### The distance to the site's neighbours of MgO (rock salt) as a function of share of Mg replaced by Ga, with a search for a target value

Here I determine, with SevenNet-0 calculations in SevenNet 0.13.0, the share of Mg replaced by Ga at which MgO (rock salt) has a distance to the site's neighbours of 2.137 Å within 0.005 Å. Only the settings 0, 3.7, 6.25 and 12.5 % can be calculated here.

My first run is at 6.25 % and yields 2.225 Å. The result lies above the target, but the direction is not yet clear from one run, so I try 3.7 %. That gives 2.154 Å. The last step helped but not enough, so I go on to 0 %, which gives 2.127 Å. None of the available settings gives a result within the tolerance. The target of 2.137 Å sits between the values for 0 % and 3.7 %, which are neighbours. Of the two, 0 % is closer, at 2.127 Å. Drawing a straight line between them, I estimate the target at about 1.4 %.

I collect the runs from this section in the following table, in chronological order.

```
share replaced (%)  mean distance to neighbours (Å)
6.25                                          2.225
3.7                                           2.154
0                                             2.127
```